Which of 10 crystals that contain silicon has an effective hole mass of 1.638 mₑ, within 0.030 mₑ? To answer this, we calculate the effective hole mass of one candidate after another with r2SCAN+rVV10 in VASP 6.6.1. It should be mentioned that the crystal structures had been relaxed with PBEsol before these values were calculated. We begin from the values of minimum direct gap found in earlier calculations, which are given for each candidate in the table.

```
candidate  structure  minimum direct gap (eV)
SiGe5N8         R-3m                     2.65
TiSi3O8         Immm                     2.23
Si2GeSnO8       Pmmm                     3.08
TiSi2N4          R3m                     1.99
Zr2HfSiO8       Pmm2                     2.42
Mg2SiGeN4       P2_1                     4.17
Al2SiO5         Pnnm                     5.44
ZrSiO4      P2_12_12                     3.77
HfSiSn2O8       Cmm2                     2.66
TiSiC2           R3m                     1.64
```

The choice is guided by a tendency seen in earlier results for crystals that contain silicon: a larger minimum direct gap mostly goes with a larger effective hole mass.

1. We begin with Zr2HfSiO8, for which the calculation gives 1.422 mₑ.
2. As the result is too low, we proceed to HfSiSn2O8, whose minimum direct gap of 2.66 eV is larger. The calculation gives 1.656 mₑ.

The result matches the target of 1.638 mₑ within the tolerance, so this is the crystal we were looking for.